**Selecting from crystals of four elements by density**

Among 10 crystals of four elements, which one has a density of 6.83 g/cm³ (within 0.20 g/cm³)? We compute candidates singly with PBEsol in VASP.

We start from the known mean atomic mass of all candidates:

```
candidate,structure,mean atomic mass (u)
SrTi2PbO6,I4mm,49
Li2Nb2Te3O3,R3,63
Al4GaB3As8,Cm,51
NiPbBi2O6,R3,78
Ti2CdSnO6,R3,42
TiCo6Si5Ge,P-6m2,47
AlB4Sb4N,R3m,57
K2MgH2F2,I4/mmm,20
ScInB2S6,R-3,37
ScTaCO,P-6m2,63
```

To choose candidates, we use a trend from earlier results: among crystals of four elements, a higher mean atomic mass mostly comes with a higher density.

First we compute ScTaCO and find a density of 9.32 g/cm³.

Too high, so we turn to a lower mean atomic mass and pick TiCo6Si5Ge (47 u). The result is 6.78 g/cm³.

That matches the target 6.83 g/cm³ within the tolerance, and the search stops at this crystal after two runs.